# Adjusting the biaxial strain in its plane to obtain a chosen band gap for Mo3Se5S (single layer)

The aim is to find the biaxial strain in its plane at which the band gap of Mo3Se5S (single layer) reaches 1.780 eV, within 0.010 eV. Calculations with HSE06 in VASP are used to answer this. The geometries of the crystals come from an earlier relaxation with PBE. Runs can be performed at -0.75, 0, +0.75 and +1.5 %, and at no settings in between.

Starting from 0 %, the first result is 1.960 eV.

The result exceeds the target, and one run is not enough to tell which way to go. At +0.75 %, the second run yields 1.870 eV.

According to a straight line through the previous two runs, the target lies at about +1.50 %. At +1.5 %, the setting closest to this, the calculation gives 1.784 eV.

This meets the target of 1.780 eV within the tolerance, so the search stops after three runs.